Adjustment of shear strain between [010] and [001] to reach a specified volume per atom for Ge3SnTe2Se2 (Pm)

The shear strain between [010] and [001] required for the volume per atom of Ge3SnTe2Se2 (Pm) to reach 26.551 Å³, within a tolerance of 0.006 Å³, is located by a series of rev-vdW-DF2 runs in VASP 6.6.1. No settings other than 0, +2.25, +4.5 and +6.75 % were available for the calculations.

An initial run at 0 % yields 26.713 Å³. The value from the first run at an extreme setting was found to be too high, which left settings on one side only. +4.5 % was taken next and gave 26.569 Å³. Proceeding further in the same direction, a calculation at +6.75 % is performed and gives 26.553 Å³. The target of 26.551 Å³ is thus met within the tolerance, and no further runs were required.